The question is which strain along [0001] under uniaxial stress brings the band gap of YSc2In2N5 (R3m) to 1.07 eV, within 0.01 eV. It is answered with PBEsol in VASP 6.6.1. Values are available at 0, +0.75, +1.5 and +2.25 %. Other settings have no entries.

At 0 %, the first run gives 1.16 eV. The first run used a setting at one end of the range. Its result was too high. Only settings on one side are left. The next run uses +1.5 % and gives 1.07 eV. The target is met within the tolerance. The search ends after two runs.